### Screening crystals that contain aluminium by shear modulus

There are 9 crystals that contain aluminium to choose from. We want one with a shear modulus of 36 GPa, give or take 1 GPa. We calculate one candidate at a time with PET-OMat-S in UPET. Earlier calculations give the formation energy for each candidate. They are listed in the table below.

| candidate | structure | formation energy (eV/atom) |
|---|---|---|
| TiNbAl2Co4 | R-3m | -0.52 |
| Al3Sb2As | I-4m2 | -0.23 |
| Al5Ga3As5N3 | Cm | -0.37 |
| Al5Sb2As2P | Cm | -0.34 |
| Al3InSb3As | Cm | -0.18 |
| Al2InB3Sb3As3 | Cm | 0.29 |
| MnAl2ReGe2 | P-4m2 | -0.12 |
| AlGaSbP | Pmm2 | -0.27 |
| AlGaIn2Sb4 | R3m | -0.11 |

Earlier results for crystals that contain aluminium show a trend. Those with a higher formation energy mostly have a lower shear modulus. I used this to choose the next candidate.

The search begins with Al3Sb2As. Its shear modulus is 31 GPa.

That value is too low. We move to a lower formation energy and take AlGaSbP, whose formation energy is -0.27 eV/atom. The result is 36 GPa.

AlGaSbP gives 36 GPa, which is close enough to 36 GPa. The search is finished after two runs.